# Biaxial strain in the (11-20) plane needed for a given maximum zone-centre phonon frequency without LO shift in Al2AsP (P3m1)

The maximum zone-centre phonon frequency without LO shift of Al2AsP (P3m1) is to be brought to 397.2 cm⁻¹, within 2.0 cm⁻¹, by varying the biaxial strain in the (11-20) plane. Each run is a PBEsol calculation in VASP 6.6.1. The accessible settings are limited to -2.4, -1.2, 0, +1.2 and +2.4 %.

At 0 % the first run gives 412.1 cm⁻¹. Too high. With one run the direction is unknown, so a second run is made at -2.4 %. It gives 432.4 cm⁻¹. A linear estimate from the last two runs gives about +1.8 %. The next run uses the nearest setting, +1.2 %, and gives 404.1 cm⁻¹. A straight line through the last two runs reaches the target at about +2.1 %. The nearest available setting is +2.4 %, which gives 397.3 cm⁻¹. The target 397.2 cm⁻¹ is met within the tolerance, and the search ends.

Every run made so far is collected below, earliest first.

```
strain (%)  max. phonon at Γ, no LO shift (cm⁻¹)
0                                          412.1
-2.4                                       432.4
1.2                                        404.1
2.4                                        397.3
```